Target: a band gap of 3.25 eV (tolerance 0.01 eV) for MgZnSeS (P3m1), to be reached by adjusting the biaxial strain in the (0001) plane. Method TASK, code GPAW. Before these calculations, all structures were relaxed with PBE. Runs are possible at -1.5, 0, +1.5 and +3 % only.

The search begins at 0 %, which gives 3.30 eV. Too high. To find the direction, a second run follows at −1.5 %, giving 3.34 eV. A linear estimate from the last two runs puts the target near +1.9 %. The next run is at +1.5 %, the closest setting available, and gives 3.25 eV. This is within the tolerance, and the search ends after three runs.